At what pressure does Hf2TiRuN4 (Pmmm) reach a lattice parameter b of 4.4381 Å, within 0.0020 Å? I worked it out with PET-OMat-S calculations in UPET 0.3.1. Runs are only possible at 0, 2, 4 and 6 GPa, so I'll stick to those.

My first run was at 0 GPa, which gives 4.4510 Å.

At this point the value is too high. Since pressure usually shortens the lattice parameters, I moved to 2 GPa, which gave 4.4385 Å.

That meets the target within the tolerance, after two runs.